Searching crystals of space group P6/mmm for a target density of states near the Fermi level

Which of 8 crystals of space group P6/mmm has a density of states near the Fermi level of 0.423 states/eV per atom, within 0.020 states/eV per atom? We calculated the density of states near the Fermi level for one candidate at a time with PBE in FLEUR MaX-R8.1. Each candidate's mean atomic mass, already known, is given below.

```
candidate  mean atomic mass (u)
TiC2                      23.96
VB2                       24.19
LaPt5                    185.72
MoGe                      84.29
LaCo5                     72.26
TaB2                      67.52
FeGe                      64.24
NbB2                      38.18
```

Earlier results for crystals of space group P6/mmm suggest that the density of states near the Fermi level is mostly higher where the mean atomic mass is higher, and the search uses this as a guide.

Starting with FeGe, we obtain 0.764 states/eV per atom.

Above the target, hence a lower mean atomic mass: VB2, with 24.19 u, gives 0.411 states/eV per atom.

This is the crystal sought, so the search ends here.